# A volume per atom to order: choosing from crystals of space group Cm that contain oxygen

Using CHGNet 0.3.0 in the chgnet package, I searched 16 crystals of space group Cm that contain oxygen for a volume per atom of 14.4 Å³, within 0.4 Å³, one calculation at a time.

I started from the known mean atomic mass of each candidate:

| candidate | mean atomic mass (u) |
|---|---|
| ZnCoO2 | 39 |
| SiGeN2O | 29 |
| W3MoO12 | 52 |
| Hf2TiVO8 | 49 |
| Ta3VN4O4 | 59 |
| MgCdCo4O6 | 39 |
| MgZrO3 | 33 |
| Bi3SbPClO4 | 88 |
| Mg2CdO3 | 35 |
| AlGa3O6 | 33 |
| ScAl3O6 | 22 |
| ScGaO3 | 33 |
| MgSn5O6 | 59 |
| MgCdCu4O6 | 41 |
| Hf2TiNbO8 | 52 |
| MgZn2Be2O5 | 25 |

For crystals of space group Cm that contain oxygen, earlier results show a clear tendency: a higher mean atomic mass mostly comes with a larger volume per atom. I let this guide the choice.

First up is MgZrO3, with a volume per atom of 12.5 Å³.

The value is too low, so the next candidate has a higher mean atomic mass: MgCdCu4O6, at 41 u, giving 12.5 Å³.

That is too low, so next comes a crystal with a higher mean atomic mass: W3MoO12, with 52 u. It gives 14.5 Å³.

So this is the crystal the search was meant to find.